Our task is to locate the thickness of a film with (11-20) faces that brings the surface energy of Al2PN (R3m) to 0.534 J/m², within 0.020 J/m², by means of PBEsol calculations in VASP 6.6.1. The search is restricted to the settings at which runs can be performed, namely 5.2, 6.9, 8.6 and 10.3 Å.

The first run, at 10.3 Å, gives 0.421 J/m². The first run was placed at one end of the range of settings, and its result came out too low. Only settings on one side are left to try, so the search moves to 6.9 Å, which gives 0.579 J/m². Between 6.9 Å and 10.3 Å the target must be crossed. Accordingly we calculate at 8.6 Å and find 0.527 J/m². The result is within the tolerance, so the target of 0.534 J/m² is met and no further runs are needed.